Here we're looking for the biaxial strain in the (010) plane that gives HfTi3O8 (Cmmm) a density of 5.52 g/cm³, within 0.03 g/cm³. The calculations are done with PET-OMat-S in UPET. Keep in mind that the choices are 0, +1.5, +3 and +4.5 %. We can't do a run at any other setting.

The first run, at 0 %, gives 5.57 g/cm³.

So far the result is too high. The physics helps here: stretching a crystal usually lowers its density. Following that, we pick +1.5 %, which comes out at 5.43 g/cm³.

The target of 5.52 g/cm³ lies between the results for 0 % and +1.5 %, which are neighbouring settings, but neither one is within the tolerance. The closer of the two is 0 %, at 5.57 g/cm³. A straight line between the two results would hit the target at about +0.5 %.